# Control of the minimum direct gap of Al3InN4 (Cm) through the strain along [010] under uniaxial stress

Using r2SCAN in VASP, we searched for the strain along [010] under uniaxial stress at which Al3InN4 (Cm) has a minimum direct gap of 2.74 eV, within 0.01 eV. Only -1.5, -0.75, 0, +0.75 and +1.5 % are available as settings for the runs.

A first calculation at 0 % yields 2.77 eV.

Too high. The next run, at −1.5 %, shows which way to go: it gives 2.70 eV.

From a straight line through the last two results, the target lies at about −0.64 %. At −0.75 %, the closest setting, the value is 2.74 eV.

The search stops here, since the result matches 2.74 eV within the tolerance.